Tuning the strain normal to the plane of ErNbO4 (I-4m2) by biaxial strain in the (001) plane

The question is at what biaxial strain in the (001) plane the strain normal to the plane of ErNbO4 (I-4m2) reaches 2.6 %, to within 0.2 %. It is answered by calculations with SevenNet-l3i5 in SevenNet. We can run at -2, -1, +1 and +2 % and at no other settings.

The first run, at −1 %, gives 1.3 %. −2 % was chosen next because a crystal that is stretched in a plane usually gets thinner across it and the last value was too low. It comes out at 2.6 %. Inside the tolerance, so no further runs are needed. Two runs in all.